## Screening crystals with the rock-salt structure that contain antimony for a chosen formation energy

Among 12 crystals with the rock-salt structure that contain antimony, I want the one whose formation energy comes to -1.2409 eV/atom within 0.0600 eV/atom. The formation energy is calculated with PET-OMat-S in UPET, candidate by candidate. The mean nearest-neighbour distance of every candidate is known from earlier calculations. I list them here.

| candidate | mean nearest-neighbour distance (Å) |
|---|---|
| InSb | 3.074 |
| AlSb | 2.874 |
| NaSb | 3.142 |
| HoSb | 3.089 |
| ScSb | 2.947 |
| SnSb | 3.090 |
| YSb | 3.104 |
| GaSb | 2.889 |
| NiSb | 2.629 |
| GeSb | 2.915 |
| LaSb | 3.274 |
| SiSb | 2.819 |

My choice follows earlier results for crystals with the rock-salt structure that contain antimony, in which a larger mean nearest-neighbour distance mostly came with a lower formation energy.

1. The first crystal I calculate is GaSb, with a formation energy of 0.0721 eV/atom.
2. Since the value is too high, I pick NaSb, whose mean nearest-neighbour distance is larger at 3.142 Å. Result: 0.2385 eV/atom.
3. For NaSb the value went the wrong way despite its mean nearest-neighbour distance, so the rule of thumb does not hold every time. The search continues. Since the value is too high, I pick LaSb, whose mean nearest-neighbour distance is larger at 3.274 Å. Result: -1.2664 eV/atom.

This is the crystal I was looking for, and the search ends after three runs.